Among 12 crystals of space group P31m that contain nitrogen, which has a band gap of 2.0 eV? We accept a deviation of 0.1 eV. The band gap comes from HSE06@PBE calculations in GPAW, one candidate at a time. The structures were relaxed beforehand with PBEsol. As a guide, here is the known mean atomic mass of every candidate.

| candidate | mean atomic mass (u) |
|---|---|
| Y5AlN6 | 46.3 |
| Mg3SiGe2P3N3 | 31.8 |
| Al2InB3N6 | 23.8 |
| AlGa3In2N6 | 45.8 |
| AlIn2B3N6 | 31.1 |
| Al2Ga3InN6 | 38.5 |
| Al9Ga2InN12 | 27.7 |
| Ga6PN5 | 43.3 |
| AlGa5N6 | 38.3 |
| Al5InN6 | 27.8 |
| Y2Ga3InN6 | 48.8 |
| Al5GaAs2N4 | 34.2 |

Among crystals of space group P31m that contain nitrogen, those with a higher mean atomic mass mostly have a smaller band gap, according to earlier results. The search follows this.

The first candidate is Al2Ga3InN6. Its band gap comes out as 3.3 eV. This lies above the target. We move to a higher mean atomic mass and pick Y2Ga3InN6 (48.8 u). It gives 2.1 eV. The target was 2.0 eV, and this crystal meets it. We stop after two runs.